Using Quantum ESPRESSO with LDA, we determined which biaxial strain in the (0001) plane brings the strain normal to the plane of NbAlN2 (P-3m1) to 0.36 %, allowing a deviation of 0.08 %. Runs are available at -2.4, -1.2, +1.2 and +2.4 % and at no other settings.

We began at -2.4 %, which yields 0.80 %.

Given that a crystal that is stretched in a plane usually gets thinner across it, and that the value found so far is too high, the search continues at +1.2 %. The result there is -0.40 %.

From the last two runs, a linear estimate puts the target at approximately -1.1 %. At -1.2 %, the closest available setting, the value is 0.40 %.

This lies within the tolerance, and the search ends here.